# Picking from crystals that contain bismuth by formation energy

Candidates are 10 crystals that contain bismuth. Want formation energy at -1.997 eV/atom, within 0.080 eV/atom. PBEsol in VASP, one at a time. Below is the mean nearest-neighbour distance for every candidate, taken from earlier calculations.

```
candidate	structure	mean nearest-neighbour distance (Å)
Al2Ga2Bi2S9	Pbam	2.334
NbBiO4	Pmn2_1	2.044
BiSbTe2S	Pm	2.826
CaRuPbBiO6	F-43m	2.161
YAlBi2O6	P4/mmm	2.100
ZnPd2Bi	Heusler	2.816
Cu3BiS4	P-43m	2.310
InNi3AgBi	P3m1	2.604
NaAg2BiTe4	I-42m	2.794
Th2BiIO2	P4mm	2.690
```

Earlier results on crystals that contain bismuth: mean nearest-neighbour distance and formation energy mostly rise together. A larger mean nearest-neighbour distance usually means a higher formation energy. This guides which candidate to try.

Run 1 is Al2Ga2Bi2S9. Its formation energy comes out at -0.634 eV/atom. The value is too high. With a smaller mean nearest-neighbour distance of 2.100 Å, YAlBi2O6 is next and gives -1.910 eV/atom. Linear estimate: mean nearest-neighbour distance near 2.084 Å. Nearest remaining candidate is NbBiO4, at 2.044 Å. Got -2.049 eV/atom. So this crystal meets the target of -1.997 eV/atom. Search finished after three runs.